### Finding a crystal with a given effective hole mass among crystals that contain sulfur

This record follows a search through 12 crystals that contain sulfur for an effective hole mass of 0.48 mₑ, within 0.07 mₑ. Each candidate is calculated in turn with PBE, using Quantum ESPRESSO 7.5.

We already have the band gap of every candidate from earlier calculations. These values are:

```
candidate	band gap (eV)
K3PSe2S2 (Fmm2)	2.139
Zn4TeSe2S (Ama2)	1.073
Sc2CdS4 (I-4)	2.363
Pb3SeS2 (I4/mmm)	0.435
PtSn3S8 (R-3m)	0.994
Li2Be2GeS (P4mm)	0.463
Mg2Zn2TeSe2S (Fmm2)	1.678
Mg3Zn4Se5S2 (R3m)	1.448
Mg2Zn2TeS3 (Pmm2)	1.041
AgReS4 (I4_1/amd)	1.320
KS (P-62m)	1.466
Zn4TeSeS2 (Cm)	0.923
```

For crystals that contain sulfur, earlier results suggest that a larger band gap usually comes with a larger effective hole mass, and the search follows this.

We start with PtSn3S8. Its effective hole mass is 1.58 mₑ. Since the result exceeds the target, the next choice is Pb3SeS2, whose band gap of 0.435 eV is smaller. It yields 0.15 mₑ. A straight line through the last two results puts the target at a band gap of about 0.564 eV. Of the remaining candidates, Li2Be2GeS comes nearest (0.463 eV), and it gives 0.48 mₑ. That matches the target of 0.48 mₑ, so this crystal is the one sought.